For InP (wurtzite), the thickness of a film with (10-10) faces is varied until the surface energy reaches 0.408 J/m² within 0.006 J/m², with each run calculated by PBE in GPAW. The choice is limited to 3.6, 7.3, 10.9 and 14.5 Å, because runs were possible only at these settings.

The search begins at 10.9 Å, and the result there is 0.517 J/m². Too high so far, and with only one run the direction is not known. A second run at 7.3 Å gives 0.501 J/m². The last step was in the right direction but too short. Continuing to 3.6 Å gives 0.408 J/m². The difference from the target is within the tolerance, and the search was complete after three runs.

For reference, the runs above are listed in the table below in the order they were performed.

| thickness (Å) | surface energy (J/m²) |
|---|---|
| 10.9 | 0.517 |
| 7.3 | 0.501 |
| 3.6 | 0.408 |